Crystals of space group P6_3/mmc: picking a crystal by its maximum zone-centre phonon frequency without LO shift

The task is to find, among 10 crystals of space group P6_3/mmc, one with a maximum zone-centre phonon frequency without LO shift of 196 cm⁻¹, to within 20 cm⁻¹. Each candidate needs its own PET-MAD-S 1.6 calculation in UPET 0.3.1. We start from known values. The next table gives the volume per atom of each candidate from earlier work.

| candidate | volume per atom (Å³) |
|---|---|
| AlW2N | 12.57 |
| Ti3SiB2 | 13.13 |
| Rb3Sb | 49.65 |
| CdSiPb | 23.45 |
| Ti4AlN3 | 11.29 |
| Zr2MoN | 16.07 |
| Ta3Al3C5 | 11.17 |
| CaInAs | 25.49 |
| Ir2N | 11.74 |
| TaGe | 21.59 |

Earlier results for crystals of space group P6_3/mmc show that a larger volume per atom mostly goes with a lower maximum zone-centre phonon frequency without LO shift. We use this to choose the next candidate. The first candidate is Rb3Sb, and its maximum zone-centre phonon frequency without LO shift comes out as 92 cm⁻¹. The result lies below the target. You move to a smaller volume per atom and pick CaInAs (25.49 Å³), which yields 201 cm⁻¹. That matches the target of 196 cm⁻¹, and the search ends after two runs.